The maximum zone-centre phonon frequency without LO shift is to be 378 cm⁻¹, within 20 cm⁻¹, for one of 9 crystals that contain titanium. Candidates are calculated singly with r2SCAN, using the unnamed plane-wave code. Earlier calculations give the volume per atom of each candidate, listed below.

| candidate | volume per atom (Å³) |
|---|---|
| KLaTi2O6 (P4/mmm) | 11.92 |
| TiTaSi2 (R-3m) | 16.63 |
| Ti2CdGeO6 (R3) | 12.25 |
| TiSe (WC type) | 17.10 |
| TiCu (P4/mmm) | 14.02 |
| TiZn2PbO6 (R3) | 11.22 |
| TiTaSi2 (Cmmm) | 15.10 |
| TiAlPt2 (P4mm) | 15.72 |
| TiNbAlMo (F-43m) | 16.35 |

In earlier results for crystals that contain titanium, the volume per atom and maximum zone-centre phonon frequency without LO shift mostly move in opposite directions, a larger volume per atom going with a lower maximum zone-centre phonon frequency without LO shift. This shapes the choice.

First, KLaTi2O6: 746 cm⁻¹.

The value is too high. Moving to a larger volume per atom, TiAlPt2 (15.72 Å³) gives 311 cm⁻¹.

A straight line through the last two results puts the target at a volume per atom of about 15.13 Å³. Of those left, TiTaSi2 (Cmmm) is nearest (15.10 Å³) and gives 382 cm⁻¹.

That matches the target within the tolerance, and the search is complete after three runs.